### Finding the biaxial strain in the (100) plane that gives MnFeGe4 (I422) a set maximum atomic spin moment

At which biaxial strain in the (100) plane does the maximum atomic spin moment of MnFeGe4 (I422) come to 1.524 μB, within 0.020 μB? We find out with PBE in CP2K. Before these calculations we relax all structures with PBEsol. Our data set gives results at -2, -1, 0, +1 and +2 % only.

At +2 % the calculation gives 1.864 μB. The first run used a setting at one end of the range and gave a value that is too high. Only settings on one side remain. The next run therefore uses 0 %, which gives 1.656 μB. We draw a straight line through the last two results. It hits the target near -1.3 %. We run at -1 %, the closest setting, and get 1.584 μB. Fit a straight line to the last two points. It predicts the target at about -1.8 %. At -2 %, the nearest setting, we obtain 1.514 μB. The result is within the tolerance, so no further run is needed.